This part of the work searches over pressure for AlPO4 (P3_121) until its minimum direct gap matches 6.279 eV to within 0.030 eV, using PBEsol calculations in GPAW. We can carry out the calculations at 0, 5, 10 and 15 GPa, and at no other settings.

We started at 0 GPa and got 5.673 eV. A value that is too low from the very end of the range narrows things down to one side. Our next run therefore used 10 GPa, and it returned 6.153 eV. The last step helped but did not reach the target, so we continued to 15 GPa. The result is 6.295 eV. That result falls inside the tolerance, which completes the search. For exactly 6.279 eV, interpolation between the runs gives a setting of about 14.44 GPa.